## Biaxial strain in the (0001) plane as a control on the band gap of ScInPN (P3m1)

The task: find the biaxial strain in the (0001) plane at which ScInPN (P3m1) has a band gap of 0.993 eV, within 0.010 eV. We calculate with PBE in VASP. Here the calculation accepts only a few settings, namely 0, +0.75, +1.5 and +2.25 %.

A first calculation at 0 % gives 0.790 eV. Our first choice is the setting at one end of the range, and the result is too low. Only one side is left to search. We continue with +1.5 %, which gives 0.946 eV.

A straight line through the last two runs reaches the target at about +1.95 %. The nearest available setting is +2.25 %, which gives 1.019 eV. The search ends without a match. Between the neighbouring settings +1.5 % and +2.25 % the result crosses 0.993 eV, yet both miss the tolerance. +2.25 % gives the nearest value, 1.019 eV, and the crossing lies at about +1.98 % by linear interpolation.